## Debye temperature across crystals that contain rubidium: looking for a match to the target

We looked for a crystal among 10 crystals that contain rubidium whose Debye temperature is 183 K, within 4 K, calculating one candidate at a time using PBE in the unnamed plane-wave code.

The table below gives the mean atomic mass of each candidate, which is known beforehand.

```
candidate            mean atomic mass (u)
RbCl (rock salt)                       60
Rb2WCl6 (Fm-3m)                        63
Cs3Rb2Ca2As3 (Imm2)                    87
Rb2LiAu3 (P-3m1)                      128
CsRb3K2Br6 (Cmmm)                      79
RbTlSnF6 (P3m1)                        58
RbF (rock salt)                        52
RbK3Ni2O4 (Amm2)                       38
Rb2P3 (Fmmm)                           53
RbKBr2 (P4/mmm)                        71
```

Earlier data on crystals that contain rubidium point the way here. Those with a higher mean atomic mass mostly show a lower Debye temperature. A first calculation for RbTlSnF6 yields a Debye temperature of 136 K. The result lies below the target. We therefore moved to a lower mean atomic mass and tried RbK3Ni2O4 (38 u), which gives 254 K. A straight line through the last two results puts the target at a mean atomic mass of about 50 u. Of the crystals left, RbF comes nearest (52 u), and it gives 219 K. That is too high, so a crystal with a higher mean atomic mass comes next: Rb2P3, with a mean atomic mass of 53 u. It gives 181 K. So this is the crystal we were after, and no further candidates need checking.